Choosing the pressure that gives PbTiO3 (P4mm) a wanted volume per atom

We look for the pressure at which PbTiO3 (P4mm) has a volume per atom of 11.688 Å³. A deviation of up to 0.060 Å³ is accepted. The calculations use PBEsol in VASP. The available settings are limited to 0, 4, 8 and 12 GPa.

At 0 GPa, the first run gives 12.582 Å³. At this point the value is too high. The relevant fact is that pressure lowers the volume per atom. This points to 8 GPa as the next setting. The run gives 11.703 Å³. With 11.703 Å³ at 8 GPa, the target is met. The search took two runs.